Reaching a target band gap for MgZnO2 (P-4m2) by varying the share of Mg replaced by Cd

Using VASP 6.6.1 with LDA, we search for the share of Mg replaced by Cd at which the band gap of MgZnO2 (P-4m2) comes to 1.89 eV within 0.09 eV. We used crystal structures relaxed earlier with PBE. We can run calculations at 0, 33.3, 66.7 and 100 %, and at no other settings.

We start at 100 %, which gives 0.00 eV.

With the first run already at an end of the range and its value too low, there was just one direction left to go. Moving that way to 33.3 % gave 1.05 eV.

The last step went the right way but not far enough, so we continue to 0 %. It gives 1.83 eV.

This is close enough to the target of 1.89 eV, within the tolerance, and the search ends after three runs.